## Al5Cu (Pmmn): volume per atom against pressure

Which pressure gives Al5Cu (Pmmn) a volume per atom of 15.43 Å³, to within 0.04 Å³? Calculations with PET-OMat-S in UPET 0.3.1 are used to find out. Consider only 0, 1.5, 3 and 4.5 GPa, since runs at any other setting are not possible here.

We begin at 0 GPa and obtain 15.72 Å³. The value so far is too high. Since pressure lowers the volume per atom, the next setting is 1.5 GPa. It gives 15.42 Å³. This meets the target of 15.43 Å³ within the tolerance. The search ends after two runs. Interpolated between the runs, the setting for exactly 15.43 Å³ is about 1.45 GPa.